This entry determines, by calculations with PW91 in VASP 6.6.1, the share of Si replaced by Ge that brings the lattice parameter c of W2MoSi6 (C222) to 6.80 Å within 0.01 Å. The settings open to calculation are restricted to 0, 33.3, 50, 83.3 and 100 %.

The search begins at 100 %, which gives 6.83 Å. At the extreme setting used first, the value was too high. This leaves only the settings on one side to be tried. The run at 50 % gives 6.75 Å. From the last two runs, a linear estimate puts the target at about 81 %. At 83.3 %, the nearest setting to this, the result is 6.80 Å. The result meets the target within the tolerance, and the search stops here, after three runs.

The following table gives every run, in the sequence in which it was performed.

```
share replaced (%)  c (Å)
100                  6.83
50                   6.75
83.3                 6.80
```